Here the target is a density of 6.45 g/cm³ for Ag2HgSiTeSe3 (Cm), within 0.01 g/cm³, and the quantity we vary is the biaxial strain in the (010) plane. Calculations are done with PBEsol in VASP. Keep in mind that calculations are available only at -1.5, -0.75, 0, +0.75 and +1.5 %, so the answer has to be one of these settings.

At 0 %, the first calculation yields 6.37 g/cm³.

So far the result is too low. Recall that stretching a crystal usually lowers its density. Following that, we try -0.75 % next and obtain 6.41 g/cm³.

From the last two runs, a linear estimate gives roughly -1.50 %. The closest available choice is -1.5 %, where we find 6.45 g/cm³.

The result lies within the tolerance, and we are done.